## Screening crystals of space group R3c for a target band gap

Here is how I searched 11 crystals of space group R3c for a band gap of 4.943 eV, within 0.100 eV. The runs used PBE0@PBE in GPAW, one candidate at a time. I didn't relax the structures with the method used here. They had been relaxed with PBE beforehand.

For guidance I used the mean atomic mass, which is known for all of them:

```
candidate,mean atomic mass (u)
AlInO3,38.0
TaAgS3,77.0
GaBiO3,65.3
TaHO3,46.0
AlInS3,47.6
YGaO3,41.3
GaInO3,46.5
MgPbO3,55.9
LiNbO3,29.6
KTaS3,63.2
AlGaO3,28.9
```

Earlier results for crystals of space group R3c show that those with a higher mean atomic mass mostly have a smaller band gap. I used that to pick the next candidate.

YGaO3 came first, with a result of 5.728 eV. Too high. Next was AlInS3, with a higher mean atomic mass of 47.6 u. The result was 3.011 eV. A linear estimate from the last two results points to a mean atomic mass near 43.1 u. The closest remaining candidate is TaHO3 (46.0 u). The result was 4.949 eV. That matches 4.943 eV within the tolerance. This is the one. It took three runs.